The aim is to find the biaxial strain in the (001) plane at which Co2NiPt (P4/mmm) has a Fermi velocity of 3.27 ×10⁵ m/s (tolerance 0.01 ×10⁵ m/s). Calculations were run with PBEsol in SIESTA 5.4.2. The available settings are limited to -2.4, -1.6, -0.8 and 0 %.

At −2.4 %, the starting point, the result is 3.46 ×10⁵ m/s. The first run used a setting at one end of the available range, and its value was too high. Only settings on one side therefore remain, and the next is −1.6 %, which gives 3.39 ×10⁵ m/s. The last two runs, joined by a straight line, point to about −0.23 %. Taking the nearest available setting, 0 %, gives 3.27 ×10⁵ m/s. This is within the tolerance of the target, so the search ends here.

The following table sets out each of these runs in turn, from first to last.

```
strain (%)  mean Fermi velocity (×10⁵ m/s)
−2.4                                  3.46
−1.6                                  3.39
0                                     3.27
```